# The strain along [111] under uniaxial stress required for a target density of SiGe (zinc blende)

The task is to find the strain along [111] under uniaxial stress at which SiGe (zinc blende) has a density of 3.94 g/cm³, within 0.01 g/cm³, using PBEsol in GPAW. Calculations are available only at the following settings: -2, -1, 0, +1 and +2 %.

At 0 %, the first run yields 3.90 g/cm³. The result is too low, and because stretching a crystal usually lowers its density, the next setting is -1 %. It yields 3.92 g/cm³. A straight line through the two latest runs gives about -2.0 %. Rounded to the nearest setting, -2 %, the run yields 3.95 g/cm³. This is within the tolerance, which ends the search after three runs.